**The strain along [1-100] under uniaxial stress at which Cs3Bi2Br9 (P-3m1) reaches a given volume per atom**

This part of the data set asks at which strain along [1-100] under uniaxial stress the volume per atom of Cs3Bi2Br9 (P-3m1) reaches 39.86 Å³, within 0.04 Å³. The answer comes from calculations with PET-MAD-S 1.6 in UPET 0.3.1. The data set contains runs for 0, +1.5, +3 and +4.5 %, and for no other settings.

The search starts at 0 %, where the result is 39.56 Å³. So far the value is too low. It is known that stretching a crystal usually gives it more volume. This points to +1.5 % as the next setting, and the run there gives 39.83 Å³. This meets the target of 39.86 Å³ within the tolerance. The search took two runs in total.